## Screening crystals of two elements for a target density

For 10 crystals of two elements, the density is calculated with PBEsol in VASP, candidate by candidate, until one reaches 6.1 g/cm³ within 0.4 g/cm³. Already known for every candidate is the mean atomic mass, listed here:

```
candidate    structure  mean atomic mass (u)
CdS        zinc blende                  72.2
SrC2            I4/mmm                  37.2
BBi           wurtzite                 109.9
InSb3       Cu3Au type                 120.0
WC                Cmmm                  97.9
CuF          NiAs type                  41.3
FeAu              R-3m                 126.4
HfC2            I4/mmm                  67.5
SiO2            P3_121                  20.0
AgPt           WC type                 151.5
```

Among crystals of two elements, a higher mean atomic mass mostly goes with a higher density, according to earlier results. This guides the choice of candidates.

For FeAu, the first candidate, the result is 14.4 g/cm³. Since the value is above the target, a crystal with a lower mean atomic mass is chosen next. This is CuF, at 41.3 u, and it gives 6.0 g/cm³. That is within the tolerance, which ends the search with this crystal.